The goal is a lattice parameter c of 11.618 Å, within 0.020 Å, for MoN (P6_3/mmc), and the setting we vary is the share of Mo replaced by W. All runs use PET-OMat-S in UPET. Runs are only possible at the following settings: 0, 12.5, 62.5, 87.5 and 100 %.

At 12.5 %, the first calculation yields 11.454 Å. That is below the target. To see which way the value moves, we also ran at 62.5 % and obtained 11.608 Å. The result is within the tolerance, which completes the search after two runs.